### A crystal with a specified minimum direct gap from among crystals that contain selenium

We sought which of 8 crystals that contain selenium has a minimum direct gap of 1.72 eV, within 0.05 eV, calculating the minimum direct gap one candidate at a time with PBE in SIESTA. Structural relaxation preceded these calculations and was done with PBEsol. The table below gives the known mean atomic mass for all candidates.

| candidate | mean atomic mass (u) |
|---|---|
| Na2Li2TeSe (R3m) | 44 |
| ZnSe2 (Pa-3) | 74 |
| Zn5CdTe5Se (P3m1) | 96 |
| MgZn2CdSe4 (Amm2) | 73 |
| GaAgSe2 (I-42d) | 84 |
| Cd4HgSe5 (P3m1) | 105 |
| Na2Ge2Se5 (Cmcm) | 65 |
| ZrHf3Se8 (P-42m) | 105 |

Earlier results for crystals that contain selenium show that those with a higher mean atomic mass mostly have a smaller minimum direct gap. This guides the choice among the candidates.

The search starts with Na2Li2TeSe, which yields a minimum direct gap of 2.21 eV. The value lies above the target, and the next candidate, MgZn2CdSe4, has a higher mean atomic mass of 73 u. It yields 1.51 eV. On a linear estimate from the two most recent results, the target corresponds to a mean atomic mass near 64 u. The closest remaining candidate is Na2Ge2Se5, at 65 u. Its result is 1.69 eV. With this result, the search has found the crystal it was looking for, after three runs.